So here's the problem: of 11 crystals of space group P2/m that contain sulfur, which one has a mean nearest-neighbour distance of 2.5396 Å, to within 0.0100 Å? We'll compute the mean nearest-neighbour distance one candidate at a time, with rev-vdW-DF2 in VASP.

For each candidate the mean atomic mass is already available, as listed below.

| candidate | mean atomic mass (u) |
|---|---|
| HfTaSe2S2 | 97 |
| Pt2Se3S | 110 |
| TaReMo2S8 | 68 |
| ZrHfTe2S2 | 98 |
| MoSnSe2S2 | 73 |
| HfSnTe2S2 | 103 |
| CrPtS4 | 63 |
| VPtS4 | 62 |
| ZrMoS4 | 53 |
| MoSnS4 | 57 |
| ZrWS4 | 67 |

Among crystals of space group P2/m that contain sulfur, a higher mean atomic mass has mostly gone with a larger mean nearest-neighbour distance in earlier results, so we can use the mean atomic mass as a guide. First we calculate MoSnS4. The result is 2.4483 Å. The value is below the target, so we move to MoSnSe2S2, with its higher mean atomic mass of 73 u. It gives 2.5090 Å. Too low. We go to a higher mean atomic mass and take ZrHfTe2S2, whose mean atomic mass is 98 u. That gives 2.6580 Å. We're over the target, so the next candidate should have a lower mean atomic mass. HfTaSe2S2 has 97 u, and it comes out at 2.5346 Å. So this crystal is the match, and the search ends after four runs.